## GaAlAs2 (R3m): thickness of a film with (11-20) faces for a specified band gap

Goal: a band gap of 1.08 eV for GaAlAs2 (R3m), within 0.04 eV, set by thickness of a film with (11-20) faces. All runs are PBE calculations in SIESTA. Before the calculations, each structure was relaxed with PBEsol. The answer must come from runs at 4, 8, 12 and 16 Å, since these are the only settings that can be computed.

A first calculation at 16 Å yields 0.98 eV. The opening run at the end of the available range fell short of the target. With one side excluded, 12 Å is tried next. It gives 0.99 eV.

The step moved toward the target but fell short, so 4 Å is next: 1.78 eV. The runs at 4 Å and 12 Å bracket the target. At 8 Å, between them, the result is 1.10 eV. This is close enough to 1.08 eV. The search is complete.